**Locating a wanted shear modulus among crystals of four elements**

For 12 crystals of four elements I look for a shear modulus of 32.70 GPa, allowing 3.00 GPa. The shear modulus is calculated in SevenNet with SevenNet-0, one candidate after another.

The following table collects the formation energies of the candidates, taken from earlier calculations.

```
candidate    structure  formation energy (eV/atom)
Hf2TaNbB8         Pmmm                      -0.884
ZnAl4CdO8           Cm                      -2.400
CaLuAl4Ge4        P2/m                      -0.392
Al3GaIn2P6        P31m                      -0.457
Sr2ZrHfO6         C2/m                      -3.350
Al2In2BiAs3        R3m                      -0.231
PdPt3SiGe3          Pm                      -0.526
Al4SbAs2P          R3m                      -0.422
Al2InB3N6         P3m1                      -0.613
Al5SbP2N2          R3m                      -0.494
GaHgSn2O6           R3                      -1.321
K2NbBiO6        P4/mmm                      -1.780
```

In earlier results for crystals of four elements, crystals with a higher formation energy mostly had a lower shear modulus. I rely on this when picking the next candidate.

Beginning with Al4SbAs2P, I get 26.34 GPa. The result stays under the target, so the next candidate should have a lower formation energy. For Al2InB3N6, with -0.613 eV/atom, I get 77.45 GPa. Drawing a straight line through the two latest results, I expect the target at a formation energy of roughly -0.446 eV/atom. Among those left, Al3GaIn2P6, at -0.457 eV/atom, is nearest, and I obtain 32.18 GPa. The search is complete after three runs, since this is the crystal sought.